Setting the mean nearest-neighbour distance of In4Ni5Cu3 (P3m1) by strain along [0001] under uniaxial stress

Target: a mean nearest-neighbour distance of 2.5622 Å ± 0.0020 Å for In4Ni5Cu3 (P3m1). Setting varied: strain along [0001] under uniaxial stress. Method: SevenNet-0 in SevenNet. Runs are available only at -2, -1, 0, +1 and +2 %.

At 0 %, the starting point, the result is 2.5944 Å. The current value is too high, and stretching a crystal usually moves its atoms apart. This points to -2 % as the next setting. It gives 2.5625 Å. The search is complete after two runs, since this value is within the tolerance.